### Searching crystals of four elements for a wanted effective hole mass

In this part we want to find which of 14 crystals of four elements has an effective hole mass of 1.20 mₑ, within 0.10 mₑ. The effective hole mass is calculated for one candidate at a time with HLE16 in VASP. We did not relax the structures in this step. They had already been relaxed with HSE06. From earlier calculations we already know the band gap for every candidate. These values are shown here:

| candidate | band gap (eV) |
|---|---|
| Zn2GeSnO6 (R3) | 3.098 |
| Cd2CuAg3I8 (C2) | 3.000 |
| NbAg3Te3Se (Ima2) | 1.203 |
| CdCuAgI4 (I-4) | 2.924 |
| Pb8Te3SeS4 (Pm) | 1.407 |
| AlGa2As2P (Imm2) | 1.612 |
| LaAlAg2O4 (C2/m) | 2.202 |
| BaSr3Sb2O (I4mm) | 1.553 |
| B8SbAsP6 (Amm2) | 1.578 |
| Pb4TeSeS2 (P2/m) | 1.306 |
| Cd2Cu3AgI8 (C2) | 2.822 |
| Si2GeSn3N8 (Cm) | 1.564 |
| SiGe2Sn3N8 (Cm) | 0.998 |
| BaCa3Sb2O (I4mm) | 1.399 |

Our choice was guided by earlier results for crystals of four elements, where those with a larger band gap mostly also have a larger effective hole mass. For Si2GeSn3N8, our first candidate, we get an effective hole mass of 0.83 mₑ. The value is below the target, so we picked B8SbAsP6, which has a larger band gap (1.578 eV). Its result is 0.29 mₑ. This goes against the rule of thumb: B8SbAsP6 takes us further from the target. Clearly the band gap does not decide everything, so we continued. Since the result falls short of the target, the next choice is Cd2Cu3AgI8, whose band gap of 2.822 eV is larger. It yields 1.15 mₑ. This crystal fits the target of 1.20 mₑ, and the search ends after three runs.